# Screening of crystals of three elements for a target band gap

Calculations with r2SCAN+rVV10 in VASP are made, candidate by candidate, to find which of 12 crystals of three elements reaches a band gap of 0.541 eV within 0.100 eV.

Known values of mean atomic mass for all candidates are given in the following table.

```
candidate  structure  mean atomic mass (u)
AlGa2As3        P3m1                  65.2
ZnPbSe2           Cm                 107.6
LaAlO3          P3m1                  42.8
Re2S4Cl5          P1                  61.6
Pb2SeS        P4/mmm                 131.4
ScAgI4          P2/m                 110.1
LiAl2Pt      Heusler                  64.0
Ag2ClF        P4/mmm                  67.5
GePS3             Pc                  40.0
LuYO3       P6_3/mmc                  62.4
CrNi2Se4       P-42m                  69.3
PtMoSe4         C2/m                 101.2
```

A trend is known from earlier results for crystals of three elements: a higher mean atomic mass mostly goes with a smaller band gap. It is applied here to guide the choice.

Calculation of the first candidate, LaAlO3, yields 2.907 eV. A higher mean atomic mass is sought because the last value is too high. The candidate PtMoSe4 (101.2 u) is taken and gives 0.000 eV. With the result too low, Ag2ClF is calculated next, as its mean atomic mass of 67.5 u is lower. The value obtained is 0.558 eV. The crystal sought is thereby found, and no further candidates are examined.